At which biaxial strain in the (0001) plane does the mean nearest-neighbour distance of InAlN2 (R3m) reach 1.9449 Å, within 0.0010 Å? To answer this, we ran PBEsol calculations in VASP. Keep in mind that results exist only at -1.6, -0.8, 0, +0.8 and +1.6 %.

A first calculation at 0 % comes out at 1.9511 Å.

The value so far is too high. Since stretching a crystal usually moves its atoms apart, the next setting to try is -0.8 %, which gives 1.9456 Å.

That counts as a match for the target, and the search ends here after two runs.